Which biaxial strain in the (001) plane brings the mean nearest-neighbour distance of AlF3 (ReO3 type) to a set value?

The task is to find the biaxial strain in the (001) plane at which AlF3 (ReO3 type) has a mean nearest-neighbour distance of 1.782 Å, within 0.002 Å. Calculations with PBEsol in ABINIT 10.8.3 provide the answer. You can run the calculation only at -2, -1, 0, +1 and +2 %.

Run one uses 0 % and returns 1.802 Å. So far the result is too high. We know that stretching a crystal usually moves its atoms apart. This tells us which side to search, and the next run uses -1 %, which gives 1.789 Å.

From a linear estimate, the target lies at about -1.5 %. You run the nearest setting, -2 %, which gives 1.777 Å. None of the available settings works. The results for -2 % and -1 % enclose the target of 1.782 Å, and both lie outside the tolerance. Of the two, -2 % comes closest with 1.777 Å. A linear estimate places the target at about -1.6 %.